Matching a wanted mean nearest-neighbour distance within crystals of four elements

The mean nearest-neighbour distance should be 2.023 Å, within 0.020 Å. Candidates: 11 crystals of four elements, calculated in turn with SevenNet-0 in SevenNet.

Candidates with their known mean atomic mass:

```
candidate	mean atomic mass (u)
Al3GaCd2S8 (C2)	45.1
Pd4PtRuSi3 (Pm)	89.6
LaTaFe4Si4 (C2/m)	65.6
LaScAl2O6 (R32)	33.4
Sc2InBN4 (Cmmm)	33.9
Fe2Co2NiPt (P4mm)	80.6
GaInAsN (R3m)	68.4
BaCo2AsP (I4mm)	72.2
Ba3Ti2SnO9 (P-3m1)	51.4
InAg3Bi2O6 (C2/m)	79.4
CsNdTi2O6 (P4/mmm)	46.9
```

The choice of candidates follows a trend seen earlier for crystals of four elements. Those with a higher mean atomic mass mostly have a larger mean nearest-neighbour distance.

The first candidate is CsNdTi2O6. Its mean nearest-neighbour distance comes out as 2.139 Å. Too high. Sc2InBN4, whose mean atomic mass is 33.9 u, is lower in mean atomic mass and gives 2.011 Å. This crystal matches the target within the tolerance, which ends the search after two runs.